Control of the mean nearest-neighbour distance of ZnS (zinc blende) through the biaxial strain in the (001) plane

The question here is at which biaxial strain in the (001) plane the mean nearest-neighbour distance of ZnS (zinc blende) reaches 2.3140 Å, within 0.0020 Å. I answered it with PBEsol calculations in GPAW 26.7.0. Only a fixed set of settings could be run, namely -1.5, 0, +1.5 and +3 %.

A first run at 0 % resulted in 2.3187 Å.

It is known that stretching a crystal usually moves its atoms apart. Because the current value was too high, this pointed to −1.5 % as the next setting, and the run there gave 2.3098 Å.

This search found no suitable setting. For the neighbouring settings −1.5 % and 0 %, the results lie on either side of 2.3140 Å, each outside the tolerance. I take −1.5 %, at 2.3098 Å, as the closest, and linear interpolation suggests about −0.8 %.